Which of 14 crystals of two elements has a Debye temperature of 409 K, within 10 K? To answer this, the Debye temperature of one candidate after another is calculated with PBEsol in the unnamed plane-wave code. Previous calculations supply the volume per atom of all candidates, as shown in the table below.

```json
[
  {"candidate": "TaPd8", "structure": "I4/mmm", "volume per atom (Å³)": 14.7},
  {"candidate": "Ti3Pd2", "structure": "I4/mmm", "volume per atom (Å³)": 15.6},
  {"candidate": "CuPt8", "structure": "I4/mmm", "volume per atom (Å³)": 14.7},
  {"candidate": "LaSb", "structure": "rock salt", "volume per atom (Å³)": 33.6},
  {"candidate": "PtSb", "structure": "NiAs type", "volume per atom (Å³)": 20.6},
  {"candidate": "HfN", "structure": "WC type", "volume per atom (Å³)": 11.7},
  {"candidate": "CoGe2", "structure": "I4/mmm", "volume per atom (Å³)": 13.8},
  {"candidate": "MnZn3", "structure": "Cu3Au type", "volume per atom (Å³)": 13.0},
  {"candidate": "Ga2O3", "structure": "R-3c", "volume per atom (Å³)": 9.7},
  {"candidate": "Zr3N", "structure": "R-3c", "volume per atom (Å³)": 17.7},
  {"candidate": "Cu4W", "structure": "I4/m", "volume per atom (Å³)": 12.3},
  {"candidate": "Ni2Cu7", "structure": "P-31m", "volume per atom (Å³)": 11.0},
  {"candidate": "NbRu2", "structure": "I4/mmm", "volume per atom (Å³)": 14.9},
  {"candidate": "Cd3Cu", "structure": "Cu3Au type", "volume per atom (Å³)": 17.8}
]
```

Among crystals of two elements, a larger volume per atom has mostly gone together with a lower Debye temperature in earlier results, and the search uses this as a guide.

1. We begin with CoGe2, for which the calculation gives 273 K.
2. The value is below the target. The next candidate therefore has a smaller volume per atom: Ga2O3, at 9.7 Å³, gives 603 K.
3. A straight line through the last two results puts the target at a volume per atom of about 12.1 Å³. Of the candidates left, Cu4W (12.3 Å³) comes nearest, and it gave 263 K.
4. A straight line through the last two results puts the target at a volume per atom of about 11.2 Å³. Of the crystals left, Ni2Cu7 comes nearest (11.0 Å³), and it gives 406 K.

This is the crystal the search was looking for, so no further candidates need to be checked.